Crystals that contain zinc: selection by longitudinal speed of sound

Which of 8 crystals that contain zinc has a longitudinal speed of sound of 5.3 km/s, within 0.1 km/s? The longitudinal speed of sound is calculated for one candidate at a time with MACE-MPA-0 in MACE.

The candidates and their known mean atomic masses are listed here.

| candidate | mean atomic mass (u) |
|---|---|
| Mn2ZnIn8Cu (P422) | 96.4 |
| Zn4Cd2Te3S3 (Cm) | 80.4 |
| ZnO (P4_2/mnm) | 40.7 |
| MgZnCd2Te2Se2 (P1) | 91.0 |
| MgZnCd2Te3Se (P1) | 97.0 |
| MgZnSiO4 (I2_12_12_1) | 26.0 |
| MgZn2CdTe4 (P-4m2) | 97.2 |
| Zn3Be3TeSe5 (Cm) | 62.1 |

Earlier results for crystals that contain zinc show that those with a higher mean atomic mass mostly have a lower longitudinal speed of sound. This guides the choice of candidate. The first candidate is Zn4Cd2Te3S3, with a longitudinal speed of sound of 3.7 km/s. The value lies below the target, so Zn3Be3TeSe5, whose mean atomic mass of 62.1 u is lower, is calculated next, giving 4.7 km/s. The result falls short of the target. The next candidate is therefore ZnO, whose mean atomic mass is lower at 40.7 u, and it yields 5.5 km/s. The mean atomic mass of the wanted crystal should lie between 40.7 u and 62.1 u, on the evidence of the results so far and the rule behind the search. No untried candidate is to be found there, so the search stopped after three runs. The nearest result was 5.5 km/s, for ZnO.